Finding the share of Sb replaced by As that gives CoSbS (P2_13) a target formation energy

For CoSbS (P2_13) we ask which share of Sb replaced by As gives a formation energy of -0.584 eV/atom within 0.004 eV/atom. The answer comes from a series of PET-OMat-S+D3(BJ) calculations carried out in UPET 0.3.1. The available settings are 0, 25, 50, 75 and 100 %, and no others can be used for a run.

We start at 75 % and obtain -0.545 eV/atom. Since the result is too high and one run gives no direction, we add a run at 25 %. It gives -0.512 eV/atom. That step took us the wrong way. At 100 %, on the opposite side, the result is -0.584 eV/atom. At 100 % we get -0.584 eV/atom, which meets the target of -0.584 eV/atom. The search took three runs.